This section describes a search for the pressure at which the calculated Poisson's ratio of AlSb (zinc blende) equals 0.34 within 0.01. All runs used PBEsol as implemented in VASP. Runs are available at 0, 2, 4 and 6 GPa and at no other settings.

A calculation at 0 GPa gives a value of 0.27. An undershoot at the very first run, which used the outermost setting, leaves a single direction open. Moving one step in that direction, to 2 GPa, gives 0.30. The last two values, joined by a straight line, point to about 4.7 GPa. Since 4 GPa is the closest available setting, it was used next and gives 0.32. A straight line through the last two runs reaches the target at about 6.0 GPa. The nearest available setting is 6 GPa, which gives 0.34. With the target of 0.34 now matched within the tolerance, the search ends after four runs.